The pressure at which the Fermi velocity of K (bcc) reaches 8.97 ×10⁵ m/s, within 0.06 ×10⁵ m/s, was determined from r2SCAN+rVV10 calculations performed with VASP 6.6.1. The search is limited to the values 0, 2, 4 and 6 GPa, at which calculations can be performed.

The search was started at 0 GPa, where 9.15 ×10⁵ m/s was found. The first run sat at the edge of the available settings and exceeded the target. The search therefore moved inward to 4 GPa, where the result was 8.50 ×10⁵ m/s. A linear estimate based on the last two results places the target near 1.1 GPa. The closest available setting is 2 GPa, at which 9.00 ×10⁵ m/s was obtained. This result agrees with the target within the tolerance, so that no further runs were required.